For LaIrSi3 (I4mm), the biaxial strain in the (001) plane is varied until the density equals 7.97 g/cm³ within 0.02 g/cm³. Each run is a PBEsol calculation in the unnamed plane-wave code. Calculations can be carried out for -3, -2, -1 and 0 % only, and at no other setting.

The first run, at 0 %, gives 7.76 g/cm³. Stretching a crystal usually lowers its density. With the value too low, this points to -2 % as the next setting. Result: 7.96 g/cm³. The target of 7.97 g/cm³ is met within tolerance, and the search stops here.